### Finding the biaxial strain in the (0001) plane that gives TaVSe4 (P-6m2) a set maximum atomic spin moment

The maximum atomic spin moment of TaVSe4 (P-6m2) depends on the biaxial strain in the (0001) plane. We look for the setting that gives 1.115 μB, within 0.005 μB. Each run uses r2SCAN in VASP. Before these calculations we relax all structures with PBE+D3(BJ). The runs exist for -1.6, -0.8, 0, +0.8 and +1.6 %, and for no other settings.

The first run, at 0 %, gives 1.139 μB. The result lies too high. A single run cannot show the trend. We test -0.8 % and get 1.116 μB. This is close enough. We end the search here.